Which of the crystals that contain aluminium has the wanted band gap

I looked for a band gap of 3.9 eV, within 0.2 eV, among 14 crystals that contain aluminium. Each candidate was calculated in turn, using G0W0@PBE in VASP 6.6.1. I didn't relax the structures with the method used here. They had been relaxed with PBEsol beforehand. The table lists the mean atomic mass of each candidate. These values were known beforehand.

| candidate | structure | mean atomic mass (u) |
|---|---|---|
| ScAl2GaN4 | P-42m | 28.1 |
| AlInO3 | R3m | 38.0 |
| Al2In2SbAsP2 | Pmm2 | 67.8 |
| Sc2AlInN4 | P3m1 | 36.0 |
| AlGa2InP4 | I-42m | 50.6 |
| AlBO3 | R-3c | 17.2 |
| LaAlInN3 | P3m1 | 53.8 |
| Al4AsP3 | P-43m | 34.5 |
| ScAl3O6 | P-3m1 | 22.2 |
| ZrAl2PbO6 | P4/mmm | 44.8 |
| AlGaIn2P4 | Cm | 56.3 |
| Al2SbAs | Pmn2_1 | 62.7 |
| AlGa2Sb2P | I-4m2 | 73.5 |
| AlGa3As2P2 | Cm | 56.0 |

Among crystals that contain aluminium, a higher mean atomic mass mostly goes with a smaller band gap. That guides the choice here.

First up was ScAl3O6. The result was 6.5 eV. The value was too high, so the next candidate needed a higher mean atomic mass. ZrAl2PbO6 has 44.8 u. Its result was 3.1 eV. From the last two results, a linear estimate suggests a mean atomic mass of about 39.5 u. So I ran AlInO3, whose mean atomic mass of 38.0 u is closest. That gave 4.0 eV. This one fits, so I stopped here.